Task: find, among 12 crystals that contain strontium, a crystal whose effective hole mass is 1.31 mₑ (tolerance 0.06 mₑ). Method: LDA, program: SIESTA, one candidate per run. The geometries come from an earlier relaxation with PBEsol.

For each candidate, the minimum direct gap is already available from previous calculations:

```
candidate   structure  minimum direct gap (eV)
SrAgAs       P4_2/mmc                     0.74
Sr2NbBiO6        I4/m                     2.13
Sr2HfTiO6        Amm2                     2.94
SrHf2SnO6      P4/mmm                     2.82
SrHfAl2O6      P4/mmm                     2.71
SrF2             Pnma                     7.00
Sr2HfTiO6        I4/m                     2.73
Sr5As3H      P6_3/mcm                     0.53
SrHfTiPbO6       Pmmm                     2.37
Sr2ZrGeO6        Amm2                     2.55
Sr2NbGaO6      P4/mmm                     1.40
SrZrAl2O6      P4/mmm                     2.30
```

For crystals that contain strontium, earlier results indicate that the effective hole mass is mostly larger where the minimum direct gap is larger. The choice of candidates follows this trend.

1. First candidate: SrHf2SnO6, with 0.48 mₑ.
2. Too low. Next is a crystal with a larger minimum direct gap, namely Sr2HfTiO6 (Amm2) (2.94 eV), which gives 1.34 mₑ.

The result is within the tolerance, so this is the crystal that was looked for.